## A wanted minimum direct gap and where to find it among crystals that contain scandium

The question is which of 10 crystals that contain scandium has a minimum direct gap of 1.26 eV within 0.10 eV. To answer it, we calculate the minimum direct gap with LDA in CP2K, taking the candidates one by one. The geometries entering these calculations come from a prior relaxation with r2SCAN.

For each candidate the mean atomic mass is already known, as the following table shows.

| candidate | structure | mean atomic mass (u) |
|---|---|---|
| Sc4GaN5 | R-3m | 32.0 |
| Sc6GaInN8 | C2 | 35.4 |
| YSc2InN4 | I4/mmm | 43.7 |
| Sc2AlGaO6 | P-6m2 | 28.3 |
| YScGa2O6 | P-3m1 | 36.9 |
| Sc3Zn2AlO8 | R-3m | 30.0 |
| YSc6GaN8 | C2 | 33.8 |
| Y2Sc3Al3N8 | Cm | 31.6 |
| YSc2In2N5 | R3m | 47.8 |
| YSc2GaN4 | Cmmm | 38.1 |

Since earlier results for crystals that contain scandium mostly pair a higher mean atomic mass with a smaller minimum direct gap, we can use the mean atomic mass to steer the search among these candidates.

For the first candidate, YSc2InN4, the minimum direct gap comes to 0.59 eV. As the last result is too low, we pick YSc2GaN4, whose mean atomic mass of 38.1 u is lower, and find 0.40 eV. Contrary to the rule of thumb, YSc2GaN4 took us further from the target, which shows that the mean atomic mass does not decide everything. The search goes on. Since the value is too low, the search turns to a lower mean atomic mass, choosing YSc6GaN8 (33.8 u). It gives 0.23 eV. The rule of thumb fails for YSc6GaN8, whose result lies further from the target, and this reminds us that the mean atomic mass is not the only influence. We carry on with the search. To raise the result, a candidate with a lower mean atomic mass is selected: Sc2AlGaO6 (28.3 u), giving 3.29 eV. A linear estimate from the last two results places the target near a mean atomic mass of 31.9 u. Among those left, Sc4GaN5 comes closest with 32.0 u, and the calculation gives 1.23 eV. That falls within the tolerance, so the search ends here with this crystal after five runs.